### A search for minimum direct gap among crystals of space group R3m

Among 13 crystals of space group R3m, which one reaches a minimum direct gap of 2.73 eV, within 0.07 eV? Calculations with PBE in VASP go through them one at a time. Before these calculations, the crystal structures were relaxed with PBEsol.

For every candidate, the mean atomic mass is known in advance, as the table shows.

```
candidate	mean atomic mass (u)
ScBN2	20.95
NaAgBrCl	61.55
ZnPbTe2	131.94
Hf2NiPtGe2	126.00
Si9Ge5	43.99
SnPb4TeSe4	139.10
GeSiC2	31.18
Sc2GaIn2N5	45.93
Si7Ge	33.65
LiBiTe2	117.78
ScGaN2	35.67
ZrTiPb2O6	64.95
Sc2O3	27.58
```

For crystals of space group R3m, earlier data suggest the mean atomic mass and the minimum direct gap mostly move in opposite directions: a higher mean atomic mass usually means a smaller minimum direct gap. This steers the search.

For the first candidate, ZnPbTe2, the calculated minimum direct gap is 1.47 eV. Below target. Next is ZrTiPb2O6, chosen for its lower mean atomic mass (64.95 u), and it gives 2.77 eV. That is a match, which ends the search after two runs.